Which of 12 crystals that contain magnesium has an effective electron mass of 0.17 mₑ, to within 0.01 mₑ? We calculate the effective electron mass for one candidate at a time, using WC in SIESTA. Note for beginners: the structures were not relaxed with the same method. That step was done beforehand with PBEsol. Earlier calculations provide the following values of the band gap for the candidates.

```json
[
  {"candidate": "MgZn4O5", "structure": "I-4m2", "band gap (eV)": 1.157},
  {"candidate": "Mg6SnO7", "structure": "R-3m", "band gap (eV)": 0.563},
  {"candidate": "MgZn2CdO4", "structure": "P3m1", "band gap (eV)": 0.514},
  {"candidate": "MgGa4CdO8", "structure": "R3m", "band gap (eV)": 1.377},
  {"candidate": "Mg2SiO4", "structure": "spinel", "band gap (eV)": 4.847},
  {"candidate": "MgScGaO4", "structure": "R3m", "band gap (eV)": 3.199},
  {"candidate": "MgAlInO4", "structure": "R3m", "band gap (eV)": 2.535},
  {"candidate": "MgSiN2", "structure": "Pna2_1", "band gap (eV)": 4.150},
  {"candidate": "MgCd4Te2Se3", "structure": "R3m", "band gap (eV)": 0.404},
  {"candidate": "Mg4SiGeO8", "structure": "P3m1", "band gap (eV)": 3.901},
  {"candidate": "MgGeO3", "structure": "C2/m", "band gap (eV)": 2.355},
  {"candidate": "MgZnPI", "structure": "Pc", "band gap (eV)": 0.960}
]
```

A helpful pattern from earlier results on crystals that contain magnesium is that a larger band gap usually comes with a larger effective electron mass. We follow it when choosing.

First, MgSiN2: the calculation gives 0.35 mₑ. Since the value is too high, we look for a smaller band gap. MgAlInO4 has 2.535 eV, and its result is 0.30 mₑ. That is too high, so we pick a crystal with a smaller band gap: MgGa4CdO8, whose band gap is 1.377 eV. It gives 0.21 mₑ. Using a linear estimate from the last two results, the target should lie at a band gap of about 0.862 eV. The nearest candidate left is MgZnPI, at 0.960 eV, which gives 0.18 mₑ. This lies within the tolerance, so we have found our crystal after four runs.